Screening single layers by ionisation energy

Find one of 10 single layers whose ionisation energy is 4.5 eV, within 0.1 eV. You compute the candidates one after another using PBE in CP2K.

Earlier calculations give the band gap for every candidate. We collect these values in the following table.

| candidate | band gap (eV) |
|---|---|
| ZrHfSeS3 | 0.86 |
| GaIn2S3 | 1.83 |
| CaCl2 | 5.87 |
| Bi4Sb2Se9 | 0.58 |
| HfTe2 | 0.00 |
| Bi4Sb2Te9 | 0.66 |
| P2Te2Se | 0.74 |
| GeSnS4 | 0.99 |
| CrPSe4 | 0.24 |
| Bi4Sb2S9 | 0.74 |

For single layers, previous calculations show that band gap and ionisation energy mostly rise together. A larger band gap thus points to a higher ionisation energy, and we choose accordingly.

The first candidate is Bi4Sb2Se9, and its ionisation energy comes out as 5.9 eV. The result lies above the target. You move to a smaller band gap and pick HfTe2 (0.00 eV), which yields 4.5 eV. That matches the target of 4.5 eV, and the search ends after two runs.